Using AK13 in VASP, we searched for the shear strain between [110] and [001] that brings the band gap of SiC (zinc blende) to 2.11 eV, with a tolerance of 0.01 eV. Before these calculations, the crystal structures had been relaxed with r2SCAN. Our runs are restricted to 0, +0.75, +1.5 and +2.25 %, which means any answer must come from among these points.

A first run at 0 % yielded 2.19 eV. After the first run, made at an extreme of the range, came out too high, the direction of the search was fixed, and the following run at +0.75 % produced 2.15 eV.

From a linear estimate based on the last two runs we expected the target at about +1.50 %, so we ran at +1.5 %, the closest setting available, and obtained 2.11 eV. This lies within the tolerance, so the search ended here after three runs.